# Finding the biaxial strain in the (0001) plane that gives In3BiO6 (R3) a chosen minimum direct gap

At which biaxial strain in the (0001) plane does the minimum direct gap of In3BiO6 (R3) reach 2.098 eV, to within 0.010 eV? We answer this with LDA calculations in SIESTA. Keep in mind that runs can be done only at -1, 0, +1 and +2 %.

At −1 %, the first result is 2.297 eV. Starting from an extreme setting gave a value that is too high. That leaves settings on one side only, and the next run, with 0 %, gives 2.224 eV. From the last two runs, a linear estimate places the target at about +1.7 %. At +2 %, the nearest available setting, we obtain 2.092 eV. At +2 %, the result of 2.092 eV meets the target of 2.098 eV, after three runs.